I looked for a crystal among 13 crystals of space group P3m1 whose volume per atom is 20.868 Å³ to within 0.500 Å³, computing one at a time with PBEsol in GPAW 26.7.0.

For all candidates the mean atomic mass is known already:

\begin{tabular}{lr}
\hline
candidate & mean atomic mass (u) \\
\hline
InAuPdSb & 134.99 \\
CaAlSiH & 24.04 \\
CuHgTeS & 105.95 \\
Ge5Sn3 & 89.91 \\
TaNbSi & 100.65 \\
Al3CuPt & 67.91 \\
CdCuS2 & 60.02 \\
TaAl & 103.97 \\
NbSi5Ge3C3 & 40.60 \\
CuAgAu4Sn6 & 139.30 \\
GePb & 139.91 \\
AlBP2 & 24.93 \\
ZrVN2 & 42.55 \\
\hline
\end{tabular}

Among crystals of space group P3m1, those with a higher mean atomic mass have mostly had a larger volume per atom in earlier results. That guides which candidate to try.

First candidate CaAlSiH, result 16.822 Å³. Fell short. Next, CdCuS2, whose mean atomic mass is higher at 60.02 u, gives 20.421 Å³. So this one matches 20.868 Å³, and the search ends here.